## The biaxial strain in the (001) plane at which SiGeSn2O8 (Imm2) reaches a chosen mean nearest-neighbour distance

At which biaxial strain in the (001) plane does the mean nearest-neighbour distance of SiGeSn2O8 (Imm2) come to 1.8448 Å, within 0.0020 Å? This is determined here with rigid-ion Morse calculations carried out in LAMMPS. The calculations are possible at the settings -3.6, -2.4, -1.2 and 0 % and at no others.

The search begins at 0 %, where the result is 1.8776 Å.

Stretching a crystal usually moves its atoms apart, as is known from physics. With the current value too high, this fixes the side on which the next setting lies, and −2.4 % was therefore run. Its result was 1.8616 Å.

The last step went in the right direction but not far enough, so the next run is made further on, at −3.6 %. It gives 1.8436 Å.

This run, at −3.6 %, reaches the target with 1.8436 Å, and the search concludes after three runs.